**Worked solution: a target elastic constant C33 among crystals of space group P-3m1**

I want to find, among 14 crystals of space group P-3m1, one with an elastic constant C33 of 238.5 GPa within 10.0 GPa. Each candidate is calculated separately with PET-OMat-S in UPET 0.3.1. Here is the mean nearest-neighbour distance of each candidate as known from earlier calculations.

| candidate | mean nearest-neighbour distance (Å) |
|---|---|
| MgNi2O3 | 2.11 |
| W2MoO9 | 1.92 |
| CoNi2 | 2.47 |
| Ti3Al2Mo | 2.70 |
| Cs4CuRhC4 | 2.24 |
| Nb4V2C3 | 2.14 |
| VFeAs2 | 2.44 |
| ZnNiSb2 | 2.62 |
| Hf8Al4CN3 | 2.43 |
| TaRuN2 | 2.17 |
| TiNb2CN2 | 2.17 |
| ZrHf2CN2 | 2.29 |
| Sc2AlN3 | 2.17 |
| BaCaLi2Bi2 | 3.09 |

I choose using a trend from earlier results for crystals of space group P-3m1: where the mean nearest-neighbour distance is larger, the elastic constant C33 is mostly lower.

1. I begin with Nb4V2C3 and get an elastic constant C33 of 368.7 GPa.
2. The result is above the target. Next I try Hf8Al4CN3, whose mean nearest-neighbour distance is larger (2.43 Å), and obtain 245.1 GPa.

With this I have found the crystal for the target of 238.5 GPa after two runs.